## Tuning the mean nearest-neighbour distance of CaF2 (fluorite) by biaxial strain in the (001) plane

We look for the biaxial strain in the (001) plane that brings the mean nearest-neighbour distance of CaF2 (fluorite) to 2.448 Å, to within 0.003 Å, calculating with PET-OMat-S in UPET. The settings available for the runs were 0, +1.5, +3 and +4.5 %, and no others.

Our first run is at 0 %, and it comes out at 2.389 Å. The value so far is too low. Since stretching a crystal usually moves its atoms apart, the next setting should lie on the side that corrects this, so we try +1.5 %, which gives 2.407 Å. A linear estimate from the last two runs puts the target near +4.9 %, so we run at +4.5 %, the closest setting available, and get 2.446 Å. With this result inside the tolerance, we can stop the search.